The task is to pick, from 9 films with (11-20) faces, a crystal whose ionisation energy is 4.738 eV, within 0.040 eV. The ionisation energy is computed with PBEsol in GPAW, one candidate after another.

The band gap values below come from earlier calculations, one for each candidate.

| candidate | crystal structure | film | band gap (eV) |
|---|---|---|---|
| HfSiC2(11-20) | R3m | 9.8 Å | 0.771 |
| CdPbSeS(11-20) | R3m | 6.3 Å | 1.583 |
| InCuO2(11-20) | P6_3/mmc | 6.6 Å | 0.356 |
| NaInS2(11-20) | R-3m | 3.8 Å | 2.609 |
| MgS2(11-20) | R-3m | 3.9 Å | 1.692 |
| AlInAs2(11-20) | P3m1 | 8.3 Å | 1.417 |
| BaMgC2O6(11-20) | R-3m | 5.0 Å | 4.050 |
| Si4Ge2SnC3(11-20) | P3m1 | 3.5 Å | 0.774 |
| Hg2AsI(11-20) | R3m | 9.0 Å | 1.355 |

To choose the next candidate, it helps that for films with (11-20) faces a larger band gap has mostly gone with a higher ionisation energy in earlier results. For the first calculation I took NaInS2(11-20). The result is 5.840 eV. That is too high, so the next candidate should have a smaller band gap: Si4Ge2SnC3(11-20), with 0.774 eV. It gives 4.932 eV. From a straight line through the two most recent results, the target should sit at a band gap of about 0.382 eV. The best match left is InCuO2(11-20) at 0.356 eV, giving 4.761 eV. This crystal matches the target within tolerance, which ends the search.